The question is at which pressure the mean nearest-neighbour distance of Zr5CuPb3 (P6_3/mcm) reaches 2.865 Å, within 0.001 Å. We answer it with MACE-MPA-0 calculations in MACE 0.3.16. We can only run the calculation at a fixed set of settings, namely 0, 0.5, 1 and 2 GPa.

Our first setting is 0 GPa, and it gives 2.881 Å.

The current value is too high. It is known that pressure usually brings the atoms closer together. Following that, the next setting is 1 GPa, with a result of 2.873 Å.

A straight line through the last two results hits the target at roughly 2.00 GPa. The nearest setting to that is 2 GPa, which gives 2.865 Å.

This is close enough to the target of 2.865 Å, and we can stop.

The table below gathers the runs we just walked through, listed in the order they were done.

| pressure (GPa) | mean nearest-neighbour distance (Å) |
|---|---|
| 0 | 2.881 |
| 1 | 2.873 |
| 2 | 2.865 |